Here the task is to find, among 12 crystals of space group Cmc2_1, a crystal whose formation energy is -0.428 eV/atom, with a tolerance of 0.070 eV/atom. Each candidate is calculated separately with r2SCAN, running VASP. From earlier calculations I already know the mean nearest-neighbour distance of each candidate:

```
candidate   mean nearest-neighbour distance (Å)
Si3GeC2                                    1.99
ZrWMoN3                                    2.18
LaTaSe4                                    2.59
CdHg2Se3                                   2.67
Hf3CoNiSi3                                 2.43
Li2SiO3                                    1.72
Cd3SeS2                                    2.57
Li2SnO3                                    1.94
Li2GeO3                                    1.80
Mg2CdSe2S                                  2.50
Li2S3                                      2.25
LiSi2N3                                    1.77
```

Among crystals of space group Cmc2_1, a larger mean nearest-neighbour distance has mostly gone with a higher formation energy in earlier results, so I let that steer the search.

For LiSi2N3, the first candidate, I find -1.373 eV/atom. The value falls short, so I look for a larger mean nearest-neighbour distance and pick ZrWMoN3, at 2.18 Å. Its result is -0.808 eV/atom. From a linear estimate based on the last two results, the target should lie near a mean nearest-neighbour distance of 2.46 Å. The closest remaining candidate is Hf3CoNiSi3 (2.43 Å). It gives -0.866 eV/atom. Contrary to what the rule of thumb suggests, Hf3CoNiSi3 is further from the target than before. The mean nearest-neighbour distance alone does not settle the matter, so I go on. Since the value lies below the target, I choose a crystal with a larger mean nearest-neighbour distance. This is LaTaSe4 (2.59 Å), which gives -1.315 eV/atom. With LaTaSe4 the value went the wrong way, contrary to the rule of thumb. Clearly the mean nearest-neighbour distance does not decide everything, and the search continues. Since the value lies below the target, I choose a crystal with a larger mean nearest-neighbour distance. This is CdHg2Se3 (2.67 Å), which gives -0.404 eV/atom. The result lies within the tolerance of the target, which makes this the crystal I wanted.